Screening crystals of space group I-42d for a target effective electron mass

One candidate at a time, PBEsol calculations in CP2K 2026.2 give the effective electron mass of 12 crystals of space group I-42d, until one reaches 0.877 mₑ within 0.030 mₑ. Earlier calculations provide the band gaps below for the candidates.

```
candidate  band gap (eV)
LiGaSe2              1.9
TiS2                 1.4
AgPN2                1.9
LiInTe2              1.3
NaGaS2               2.4
Mg2TiO4              4.1
Mg2GeO4              3.1
NaPN2                4.6
LiPN2                3.7
CuPN2                1.7
AlAuS2               0.6
MgSiP2               1.5
```

Among crystals of space group I-42d, a larger band gap has mostly gone with a larger effective electron mass in earlier results. The search uses this as a guide. We start with LiPN2, which gives 0.495 mₑ. The value is below the target. A candidate with a larger band gap, NaPN2 at 4.6 eV, gives 0.866 mₑ. The result meets the target of 0.877 mₑ within tolerance, and the search ends with this crystal after two runs.